Using PBE in Quantum ESPRESSO 7.5, we look for the pressure that gives ZrHfPb2O6 (P4/mmm) a minimum direct gap of 2.456 eV, within 0.005 eV. Calculations are available only at the following settings: 0, 3, 6 and 9 GPa.

The first run, at 0 GPa, gives 2.389 eV.
Because the opening run used a setting at the end of the range and fell short, every remaining candidate lies on a single side of it. We take 6 GPa next and obtain 2.471 eV.
Since the target falls between the results at 0 GPa and 6 GPa, we choose 3 GPa, which lies between them, and obtain 2.446 eV.
No available setting reaches 2.456 eV within the tolerance. The target lies between the results for the neighbouring settings 3 GPa and 6 GPa, but neither result is close enough. The closer of the two is 3 GPa, with 2.446 eV. A straight line between the two results reaches the target at about 4.2 GPa.

All runs discussed so far are collected in the following table, in the order in which they were carried out.

| pressure (GPa) | minimum direct gap (eV) |
|---|---|
| 0 | 2.389 |
| 6 | 2.471 |
| 3 | 2.446 |